The aim is to establish the pressure for which the effective hole mass of NaCl (rock salt) lies within 0.010 mₑ of 1.289 mₑ. To this end, runs at several settings were made with PBE+D3(BJ) in SIESTA 5.4.2. Calculations can be performed only at the following settings: 0, 2, 4, 6 and 8 GPa.

A first calculation at 4 GPa yields 1.152 mₑ. Being too low, this value calls for a second run, since the direction of change cannot be inferred from one result. At 6 GPa the value is 1.112 mₑ. The last step went in the wrong direction, so the next run is made on the other side, at 0 GPa. It gives 1.287 mₑ. This value lies within the tolerance, so no further runs are needed.

The table below records each run in the sequence in which it was performed.

```json
[
  {"pressure (GPa)": 4, "hole mass (mₑ)": 1.152},
  {"pressure (GPa)": 6, "hole mass (mₑ)": 1.112},
  {"pressure (GPa)": 0, "hole mass (mₑ)": 1.287}
]
```